### Search for a target substitution energy among point defects in crystals that contain carbon

Out of 14 point defects in crystals that contain carbon, the search looks for one with a substitution energy of 1.81 eV ± 0.10 eV. Each candidate is calculated in turn with PBEsol in Quantum ESPRESSO. Values of change in volume per atom from earlier calculations are available for all candidates and are shown here.

| candidate | crystal structure | defect | change in volume (%) |
|---|---|---|---|
| HfNbCN | P3m1 | S-doped, cell of 36 atoms | 2.5 |
| NbWSiC | Pmm2 | As-doped, cell of 32 atoms | 0.3 |
| SiC | zinc blende | Al-doped, cell of 32 atoms | 1.0 |
| ZrNbCN | P4/mmm | P-doped, +3.6% biaxial strain in the (001) plane, cell of 32 atoms | 1.6 |
| C | diamond | B-doped, cell of 54 atoms | 0.6 |
| ZrNb3C4 | R-3m | P-doped, cell of 32 atoms | 2.8 |
| TaVC | P-3m1 | Zr-doped, cell of 24 atoms | 2.8 |
| Si2GeC | P-4m2 | N-doped, cell of 32 atoms | 0.2 |
| TiMoC2 | R-3m | Cl-doped, cell of 28 atoms | 4.1 |
| Nb2Cr2CN | P4mm | Zr-doped, cell of 24 atoms | 1.2 |
| Hf3TiC4 | Pm-3m | B-doped, cell of 32 atoms | 0.6 |
| ZrTiSeC | R3m | S-doped, cell of 28 atoms | -0.9 |
| Zr3CN2 | P-3m1 | Pb-doped, cell of 24 atoms | 3.4 |
| Li2Fe2CS | P4mm | N-doped, cell of 24 atoms | -0.8 |

The choice of candidate is guided by earlier results for point defects in crystals that contain carbon: where the change in volume per atom is larger, the substitution energy is mostly higher as well. The first calculation, for B-doped C, yields 1.27 eV. Too low, so the search moves to a larger change in volume per atom. Al-doped SiC, with 1.0 %, gives 1.82 eV. The result is close enough to 1.81 eV, so this is the crystal that was looked for. The search took two runs.